### Finding the biaxial strain in the (11-20) plane that gives AlN (wurtzite) a target density

The goal is a density of 3.160 g/cm³, within 0.007 g/cm³, for AlN (wurtzite), and the setting we vary is the biaxial strain in the (11-20) plane. All runs use PBEsol in Quantum ESPRESSO 7.5. Because runs can only be done at 0, +0.8, +1.6 and +2.4 %, the question has to be settled at one of these settings.

At 0 %, the first calculation yields 3.248 g/cm³. Our current value is too high. Physics points the way here: stretching a crystal usually lowers its density. Following that, we moved to +1.6 % and obtained 3.176 g/cm³. Since the last run approached the target without reaching it, we move on to +2.4 % and obtain 3.139 g/cm³. We have to stop here without a match. The settings +1.6 % and +2.4 % sit next to each other, and their results bracket the target of 3.160 g/cm³, but both miss it by more than the tolerance allows. The better one is +1.6 %, at 3.176 g/cm³, and a straight line between them crosses the target near +1.95 %.